# Finding the biaxial strain in the (0001) plane that gives Zn2SeS (P3m1) the wanted mean nearest-neighbour distance

The mean nearest-neighbour distance of Zn2SeS (P3m1) depends on the biaxial strain in the (0001) plane. Target: 2.3746 Å, tolerance 0.0010 Å. Each run is a PET-MAD-S 1.6 calculation in UPET. Runs are possible at -1.5, -0.75, 0, +0.75 and +1.5 % only.

Run 1 at 0 % gives 2.3679 Å.

The value so far is too low. Since stretching a crystal usually moves its atoms apart, the next setting is +1.5 %. It gives 2.3809 Å.

The last two points, joined by a straight line, hit the target near +0.77 %. Next run: +0.75 %. Result: 2.3744 Å.

This falls within the tolerance, and the search is done.